Calculations with PBEsol in GPAW 26.7.0 are used to find the biaxial strain in its plane at which the mean nearest-neighbour distance of BSb (single layer) comes to 2.15 Å, to within 0.01 Å. Calculations are available only at -1, 0, +1 and +2 %.

A first calculation at 0 % yields 2.13 Å. So far the result is too low. It is known that stretching a crystal usually moves its atoms apart. The search therefore moves to +1 %, and the result there is 2.15 Å. The value is thus close enough to the target of 2.15 Å, and the search concludes.